### Identification of a crystal with a target maximum zone-centre phonon frequency without LO shift among crystals of three elements

Among 11 crystals of three elements, the one with a maximum zone-centre phonon frequency without LO shift of 199.78 cm⁻¹, within 30.00 cm⁻¹, was sought. The maximum zone-centre phonon frequency without LO shift was calculated for one candidate at a time at the PBEsol level with VASP.

The following table lists the candidates together with their mean nearest-neighbour distance, taken from earlier calculations.

| candidate | structure | mean nearest-neighbour distance (Å) |
|---|---|---|
| K3AuO | Pm-3m | 2.8181 |
| HfSi5C6 | P3m1 | 1.9109 |
| CdPbS2 | Pmmn | 2.7277 |
| MgHfN2 | I-42d | 2.0644 |
| AlMoB | Cmcm | 2.1494 |
| Mg3CdF8 | Cmmm | 2.0112 |
| Cs2ZrI6 | Fm-3m | 3.1213 |
| LiAlO2 | P6_3/mmc | 1.7992 |
| TaCo2Ag | P4/mmm | 2.5910 |
| Al3InO6 | R3 | 1.8984 |
| LaScO3 | P2/m | 2.1802 |

The choice of the next candidate was based on earlier results for crystals of three elements, according to which a larger mean nearest-neighbour distance is mostly accompanied by a lower maximum zone-centre phonon frequency without LO shift.

For MgHfN2, the first candidate, the maximum zone-centre phonon frequency without LO shift was calculated as 755.54 cm⁻¹. This result is too high, so a crystal with a larger mean nearest-neighbour distance was chosen next: K3AuO, whose mean nearest-neighbour distance is 2.8181 Å. It gave 240.65 cm⁻¹. Since the value exceeded the target, Cs2ZrI6, with a larger mean nearest-neighbour distance of 3.1213 Å, was calculated next, yielding 179.93 cm⁻¹. Agreement within the tolerance was thereby obtained, and the search among the crystals was ended after three runs.